# Exercise: adjusting the biaxial strain in the (001) plane to set the volume per atom of Si3GeO8 (C2)

We look for the biaxial strain in the (001) plane that brings the volume per atom of Si3GeO8 (C2) to 14.75 Å³, with a tolerance of 0.05 Å³, using r2SCAN calculations in VASP 6.6.1. The set of available settings is limited to -1, 0, +1 and +2 %.

A first run at 0 % yields 14.37 Å³. Our value is too low. It is known that stretching a crystal usually gives it more volume, so the search continues with +1 %. This gives 14.72 Å³. As this falls within the tolerance, we stop the search, having made two runs in total.